Target for this search: a band gap of 1.25 eV, within 0.09 eV, among 12 crystals with the zinc-blende structure. Candidates are calculated in turn with PBE+D3(BJ) in the unnamed plane-wave code.

Each candidate's volume per atom, taken from earlier calculations, appears in the following table.

| candidate | volume per atom (Å³) |
|---|---|
| ZnS | 19.41 |
| BN | 5.86 |
| InAs | 28.54 |
| MnS | 14.89 |
| GaSb | 28.83 |
| CdTe | 34.60 |
| CdSe | 28.54 |
| SiC | 10.28 |
| AlAs | 22.72 |
| CdS | 25.05 |
| BeTe | 21.73 |
| GaN | 11.52 |

Guiding the choice is a rule from earlier results for crystals with the zinc-blende structure: as volume per atom rises, band gap mostly falls.

1. For the first candidate, MnS, the band gap comes out at 0.00 eV.
2. Too low. Next is BN, whose volume per atom of 5.86 Å³ is smaller, with a result of 4.47 eV.
3. From the last two results, a straight line points to a volume per atom of about 12.36 Å³. Closest to that is GaN, with 11.52 Å³, which gives 1.67 eV.

With three runs completed, the search comes to an end without finding the wanted crystal. Both the results and the rule behind the search point to a volume per atom between 11.52 Å³ and 14.89 Å³. Among the candidates not yet computed, none has a value in that interval. The best result remains GaN's, with 1.67 eV.